**Search among crystals that contain phosphorus for a target band gap**

Among 9 crystals that contain phosphorus, one with a band gap of 2.35 eV (tolerance 0.04 eV) is sought. Candidates are calculated one by one using G0W0@LDA in ABINIT. The geometries were taken from a previous relaxation with PBEsol.

The known mean atomic mass of each candidate is listed below.

```
candidate,structure,mean atomic mass (u)
AlInAsP,Pmm2,61.9
KPb2PCl2,P-6m2,92.6
B3SbAsP,P3m1,43.3
GaAlP2,P-4m2,39.7
Ga3As2P,P3m1,65.0
Al3InP4,Amm2,40.0
KZrPBr2,P-6m2,64.2
AlGa2AsP2,P3m1,50.5
AlIn2P3,P3m1,58.3
```

Earlier results for crystals that contain phosphorus show that those with a higher mean atomic mass mostly have a smaller band gap. This guides the choice of candidates. The first candidate is AlInAsP. Its band gap comes out as 1.50 eV. The result is too low. GaAlP2, with a lower mean atomic mass (39.7 u), follows and gives 2.33 eV. This is the crystal that was looked for, and the search ends.